ZnPdP4 (Pc): determination of the strain along [001] under uniaxial stress required for a specified minimum direct gap

At what strain along [001] under uniaxial stress does ZnPdP4 (Pc) have a minimum direct gap of 0.79 eV, within 0.01 eV? This is determined by calculation, using PBEsol in VASP. Calculations can only be run at the following settings: -3, -2, -1 and 0 %.

The first run, at 0 %, gives 0.82 eV. Because the first setting was at the edge of the range and its value was too high, the remaining settings all lie in one direction. -2 % follows and returns 0.79 eV. That is close enough to the target, and the search stops at this point.